Finding the pressure that gives HgSe (zinc blende) a target volume per atom

At which pressure does the volume per atom of HgSe (zinc blende) reach 28.1 Å³, within 0.1 Å³? Calculations with PBEsol in the unnamed plane-wave code answer this. Calculations are available only at the following settings: -2, -1, 0, 1.5 and 3 GPa.

A first calculation at 0 GPa yields 28.8 Å³.

So far the result is too high. It is known that pressure lowers the volume per atom. The search therefore continues with 3 GPa and obtains 27.4 Å³.

The linear estimate from the last two runs is about 1.5 GPa. We take 1.5 GPa, the nearest setting available, and obtain 28.1 Å³.

That falls within the tolerance, which ends the search. It took three runs in total.

The following table summarises each of these runs in the order in which they were made.

| pressure (GPa) | volume per atom (Å³) |
|---|---|
| 0 | 28.8 |
| 3 | 27.4 |
| 1.5 | 28.1 |